Locating the strain along [001] under uniaxial stress at which TaNbO5 (Pmn2_1) reached the desired volume per atom

The question was at which strain along [001] under uniaxial stress the volume per atom of TaNbO5 (Pmn2_1) would reach 14.00 Å³, within 0.01 Å³. Calculations with r2SCAN in VASP were used to answer it. Calculations could be performed at -3, -1.5, 0, +1.5 and +3 %, and at these settings alone.

At 0 %, the first calculation yielded 13.93 Å³. The value obtained so far was too low. Since stretching a crystal usually gives it more volume, the next run used +3 %, which gave 14.07 Å³. The last two runs, joined by a straight line, pointed to about +1.5 %. The next run was therefore made at +1.5 %, the nearest setting available, and gave 14.00 Å³. This lay within the tolerance of the target, and the search ended there after three runs.

The entries in the table below follow the sequence in which the calculations were performed.

| strain (%) | volume per atom (Å³) |
|---|---|
| 0 | 13.93 |
| 3 | 14.07 |
| 1.5 | 14.00 |